**Setting the volume per atom of ScInN2 (R3m) by adjustment of the share of Sc replaced by Al**

Calculations with the unnamed code, using PBEsol, are employed to determine the share of Sc replaced by Al at which the volume per atom of ScInN2 (R3m) equals 14.725 Å³ to within 0.100 Å³. Calculations are, however, available only at 0, 33.3, 66.7 and 100 %, so the answer must be drawn from these settings alone.

Starting at 66.7 %, one obtains 13.453 Å³. This is too low, and a single run does not show in which direction to proceed, so a second run is made at 33.3 %. It gives 14.103 Å³. A straight line through the last two runs reaches the target at about 1 %. The nearest available setting is 0 %, which gives 14.789 Å³. With the target met to within the tolerance, nothing further is required.